This memo sets out a search for the biaxial strain in the (11-20) plane giving TaNbAg2O6 (R3) a density of 7.444 g/cm³ within 0.009 g/cm³, using CHGNet 0.3.0 calculations in the chgnet package. For this study, calculations are possible at 0, +0.8, +1.6 and +2.4 % and at no other setting.

A first calculation at 0 % yields 7.635 g/cm³. The value so far is too high. Since stretching a crystal usually lowers its density, the next setting is +1.6 %, on the side this indicates. It gives 7.509 g/cm³. On a linear estimate the target lies at roughly +2.43 %, so the next run was at +2.4 %. It gives 7.445 g/cm³. This is within tolerance of the target, so the search ends after three runs.